For K2CdSe2O6 (R-3m), which biaxial strain in the (0001) plane brings the strain normal to the plane to -0.3 %, within 0.1 %? Each trial is a PET-OMat-S calculation in UPET 0.3.1. The available settings are -1, -0.5, +0.5 and +1 %. There are no runs at any other setting.

At -0.5 %, the result is 0.3 %.

We know that a crystal that is stretched in a plane usually gets thinner across it. With the current value too high, that points to +0.5 %, and the run there gives -0.3 %. Inside the tolerance. The search finishes after two runs.